We search 12 crystals of space group I-4m2 for a crystal whose minimum direct gap is 2.29 eV to within 0.09 eV. Each candidate is calculated separately with PBEsol, using GPAW. Before these calculations, all structures were relaxed with a different method, r2SCAN.

Each candidate is listed with its mean atomic mass, which is known beforehand.

| candidate | mean atomic mass (u) |
|---|---|
| ScNbSi2O8 | 26.84 |
| Al2GaAsP2 | 43.43 |
| TiSiO4 | 23.32 |
| Si5Sn | 43.19 |
| HfTiO4 | 48.39 |
| ZrTiO4 | 33.85 |
| MgScS2I | 52.06 |
| Sc2GeTe2Se2 | 82.24 |
| HfTiSi2S8 | 44.92 |
| TiSnO4 | 38.43 |
| Al2InAsP2 | 50.94 |
| TiGeO4 | 30.75 |

Among crystals of space group I-4m2, a higher mean atomic mass has mostly gone with a smaller minimum direct gap in earlier results. This guides which candidate to try next.

The search begins with Si5Sn, for which the minimum direct gap is 0.28 eV. The value is too low. TiSiO4, whose mean atomic mass is lower at 23.32 u, comes next and gives 2.26 eV. This crystal therefore meets the target of 2.29 eV, and the search is complete.